This section searches 11 films with (100) faces that contain tin for a surface energy of 0.94 J/m², with a tolerance of 0.03 J/m². The surface energy is calculated for each candidate in turn, with PBEsol in the unnamed plane-wave code. Earlier calculations provide the mean nearest-neighbour distance for all candidates, shown in the table.

```
candidate        crystal structure    film  mean nearest-neighbour distance (Å)
AuSn2(100)                    Pbca   3.5 Å                                 2.68
ThCo2Sn2(100)               P4/nmm   4.4 Å                                 2.47
Ca2SnO4(100)                  Pbam   5.7 Å                                 2.11
InSnBi(100)                   I4mm   5.4 Å                                 3.16
La2Ni2Sn(100)               P4/mbm   3.7 Å                                 2.50
CuAg2Sn(100)                Pmn2_1   6.9 Å                                 2.78
GeSn(100)                     C2/m  16.1 Å                                 2.71
Cu2AgSn(100)                Pmn2_1   4.4 Å                                 2.61
GeSn2C(100)                 Pmn2_1   5.8 Å                                 2.29
Zn2GeSnAs4(100)                I-4   5.7 Å                                 2.44
HfSnO4(100)                   Cmmm  13.6 Å                                 2.02
```

For films with (100) faces that contain tin, earlier results suggest that the surface energy is mostly lower where the mean nearest-neighbour distance is larger. The choice of candidates follows this trend.

First, Zn2GeSnAs4(100) is calculated. Its surface energy is 0.70 J/m². The value falls short of the target. Next is GeSn2C(100), which has a smaller mean nearest-neighbour distance (2.29 Å), and it gives 0.96 J/m². This crystal is the one that was looked for, so the search ends after two runs.